## Search over pressure for a prescribed density of Zr2HfO6 (I4/mmm)

The question addressed here is which pressure gives Zr2HfO6 (I4/mmm) a density of 7.64 g/cm³, with a tolerance of 0.01 g/cm³. The answer is obtained from PBE calculations in Quantum ESPRESSO 7.5. Calculations are available only at the following settings: 0, 1.5, 3 and 6 GPa.

The search begins at 0 GPa, where the result is 7.59 g/cm³.

The present value is too low. As pressure raises the density, the appropriate next setting is 3 GPa. The calculation at this setting gives 7.69 g/cm³.

A straight line through the last two runs reaches the target at about 1.5 GPa. The nearest available setting is 1.5 GPa, which gives 7.64 g/cm³.

This value agrees with the target of 7.64 g/cm³ within the tolerance, so no further run is required.

A complete record of the runs described above, in the order of execution, is given below.

| pressure (GPa) | density (g/cm³) |
|---|---|
| 0 | 7.59 |
| 3 | 7.69 |
| 1.5 | 7.64 |